At which biaxial strain in the (0001) plane does the density of Sc4AlN5 (R-3m) reach 4.022 g/cm³, within 0.010 g/cm³? We answer this with PBE calculations in Quantum ESPRESSO. Runs are possible only at 0, +1, +2 and +3 %.

The search begins at 0 %, which gives 4.225 g/cm³. So far the value is too high. We know that stretching a crystal usually lowers its density. The search therefore moves to +2 % and obtains 4.092 g/cm³. A linear estimate from the last two runs puts the target near +3.1 %. We run at +3 %, the closest setting, and get 4.029 g/cm³. This value is within the tolerance of the target. The search took three runs in total.

The following table gives every run in sequence.

```
strain (%)  density (g/cm³)
0                     4.225
2                     4.092
3                     4.029
```